For WMoS4 (C2/m), we ask which pressure gives a volume per atom of 15.821 Å³, with a tolerance of 0.050 Å³, and answer it with PET-OMAD-S+D3(BJ) runs in UPET 0.3.1. Runs can be performed at 0, 1.5, 3 and 6 GPa, but not at any intermediate setting.

At 0 GPa, the first result is 16.402 Å³.

So far the value is too high. We know that pressure lowers the volume per atom, so the search continues with 1.5 GPa and obtains 16.096 Å³.

The last two runs suggest, on a straight line, a setting of about 2.8 GPa. We use 3 GPa and get 15.824 Å³.

This matches the target of 15.821 Å³ within the tolerance, so the search ends.